To find the biaxial strain in the (110) plane at which Al5As2P3 (I-4m2) has a band gap of 1.63 eV (within 0.01 eV), I ran a series of rSCAN calculations with VASP. Keep in mind that the available settings are limited to -2.25, -1.5, -0.75 and 0 %.

The search begins at -2.25 %, which gives 1.57 eV. The first run used the setting at the very end of the range, and its result was too low, so the search continued with the settings on the only side left, beginning with -1.5 %. It gave 1.63 eV. That falls within the tolerance, so no further runs are needed.